### ScTaO4 (P2_1): mean nearest-neighbour distance as controlled by biaxial strain in the (100) plane

Target: a mean nearest-neighbour distance of 2.0194 Å ± 0.0006 Å for ScTaO4 (P2_1). The setting varied is biaxial strain in the (100) plane, and each run is a PBEsol calculation in VASP. The available settings are limited to 0, +1.5, +3 and +4.5 %.

A first calculation at 0 % returns 2.0129 Å. The current value is too low, and stretching a crystal usually moves its atoms apart. The search therefore continued with +3 %, which produced 2.0242 Å.

From a linear estimate the target should lie at roughly +1.7 %. The run is made at +1.5 %, the closest available setting, and returns 2.0192 Å. This meets the target within the tolerance, and the search finished after three runs.

The following table sets out each of these runs in turn, from first to last.

```
strain (%)  mean nearest-neighbour distance (Å)
0                                        2.0129
3                                        2.0242
1.5                                      2.0192
```